Which of the crystals of space group Cmmm has the wanted band gap

Which of 10 crystals of space group Cmmm has a band gap of 2.032 eV, within 0.200 eV? The band gap is calculated with PBE+D3(BJ) in VASP, one candidate at a time. The crystal structures were relaxed beforehand with PBEsol. Each candidate's mean atomic mass is already available. The table shows it:

| candidate | mean atomic mass (u) |
|---|---|
| Li6ICl5 | 28.8 |
| Sn3PbO8 | 57.6 |
| La3Sn7 | 124.8 |
| SnSiO4 | 35.1 |
| Ag6ICl5 | 79.3 |
| La3Pb7 | 186.7 |
| MgZnO2 | 30.4 |
| La3Ge7 | 92.5 |
| K6ICl5 | 44.9 |
| La3Si7 | 61.3 |

The choice is guided by earlier results. For crystals of space group Cmmm, a higher mean atomic mass mostly means a smaller band gap.

First comes Li6ICl5. The calculated band gap is 5.555 eV. Too high. Next comes La3Ge7, whose mean atomic mass is higher at 92.5 u. Its result is 0.000 eV. The last two results, joined by a straight line, suggest a mean atomic mass of about 69.2 u. Next is La3Si7, whose mean atomic mass of 61.3 u comes nearest. It gives 0.000 eV. Too low. Next comes SnSiO4, whose mean atomic mass is lower at 35.1 u. Its result is 2.151 eV. This is within the tolerance. The search is complete.